This section looks for a mean nearest-neighbour distance of 1.839 Å, to within 0.020 Å, among 14 crystals that contain boron. The mean nearest-neighbour distance of each candidate is computed separately with MACE-MPA-0 in MACE. For all candidates, the mean atomic mass is known in advance:

| candidate | mean atomic mass (u) |
|---|---|
| AlGaBP3 (Imm2) | 33.4 |
| YFe2B2 (I4/mmm) | 44.4 |
| AlB3P4 (P-4m2) | 22.9 |
| RbBe2BO3F2 (R32) | 22.3 |
| AgBS2 (I-42d) | 45.7 |
| FeCoB (Fmmm) | 41.9 |
| CrFeB2 (Pmc2_1) | 32.4 |
| BSbO4 (I4_1/amd) | 32.8 |
| ScBN2 (C2/m) | 20.9 |
| AlIn2BO6 (R32) | 36.3 |
| SnPbB12 (P4/mmm) | 32.5 |
| LaIn2BO6 (R32) | 47.5 |
| B3SbAsP (Imm2) | 43.3 |
| CaNiBN (P4/nmm) | 30.9 |

For crystals that contain boron, earlier results indicate that the mean nearest-neighbour distance is mostly larger where the mean atomic mass is higher. The choice of candidates follows this.

A first calculation for CrFeB2 gives 1.943 Å.

This lies above the target. With its lower mean atomic mass of 30.9 u, CaNiBN is calculated next and gives 1.841 Å.

With a result inside the tolerance, this is the crystal sought, found after two runs.